# Target band gap among crystals that contain cadmium

Using r2SCAN+rVV10 in VASP, we look through 10 crystals that contain cadmium one by one for a band gap of 2.516 eV, within 0.100 eV. The geometries used here come from an earlier relaxation with PBEsol. For every candidate, the mean atomic mass is known in advance and is listed below.

```
candidate,structure,mean atomic mass (u)
MgScGa3CdO8,R3m,37.1
ZnGa4CdO8,F-43m,41.8
Cd2PbS3,I-4m2,88.0
CdTe4S,Pmn2_1,109.1
CdGeP2,I-42d,61.7
CdRh2Sn,Heusler,109.2
Zn4CdAu2Pt,R-3m,120.4
Cd2TeS,R3m,96.1
Cd4Te3Se,R3m,113.9
Cd5Te4Se,R3m,115.1
```

For crystals that contain cadmium, previous results suggest that the band gap is usually smaller when the mean atomic mass is higher. This steers the search. A first calculation, for MgScGa3CdO8, yields a band gap of 2.995 eV. The result is too high. Choosing a higher mean atomic mass, we take ZnGa4CdO8, whose mean atomic mass is 41.8 u, and get 2.578 eV. This crystal is the one sought, which ends the search after two runs.